The question addressed is at which biaxial strain in the (001) plane the density of Si5Ge3 (Pmm2) reaches 3.46 g/cm³, within 0.01 g/cm³. This is answered by PBEsol calculations in GPAW. Only the settings 0, +1.5, +3 and +4.5 % are available for the runs.

A first run was made at +4.5 %, giving 3.35 g/cm³.

The result so far is too low. Given that stretching a crystal usually lowers its density, the appropriate next setting is +1.5 %, and the value obtained with it is 3.46 g/cm³. This meets the target of 3.46 g/cm³: at +1.5 %, 3.46 g/cm³ was obtained, after two runs in all.